## On the choice of biaxial strain in the (111) plane that gives LaAlO3 (cubic perovskite) a desired mean nearest-neighbour distance

Calculations with r2SCAN in the unnamed plane-wave code are used to determine the biaxial strain in the (111) plane at which LaAlO3 (cubic perovskite) attains a mean nearest-neighbour distance of 2.038 Å, to within 0.002 Å. The search is confined to the settings -2, -1, 0, +1 and +2 %, since these are the only ones at which a run can be made.

The search opens with a run at 0 %, which gives 2.050 Å.

It is known that stretching a crystal usually moves its atoms apart. With the current value too high, this fixes the side on which the search must continue, and the run with -2 % returned 2.024 Å.

On a linear estimate based on the last two runs the target lies at roughly -0.9 %. Of the settings available, -1 % comes closest, and there the result is 2.037 Å.

This meets the target 2.038 Å within the tolerance, which concludes the search after three runs.